The aim is to find the biaxial strain in the (001) plane at which the density of Hf2TiMoSi4 (Pm) comes to 8.047 g/cm³, within 0.010 g/cm³. Calculations with SevenNet-l3i5 in SevenNet are used for this. The available settings are limited to -2, -1, 0, +1 and +2 %, and no runs can be made at other values.

Starting at -1 %, the result is 8.105 g/cm³. The value obtained is too high. Physically, stretching a crystal usually lowers its density. The search accordingly proceeds to +1 %, with a result of 7.987 g/cm³. A linear estimate through the two latest runs gives about 0.0 %. The run at the nearest setting, 0 %, yields 8.046 g/cm³. The target is 8.047 g/cm³, and this result falls within the tolerance. The search ends after three runs.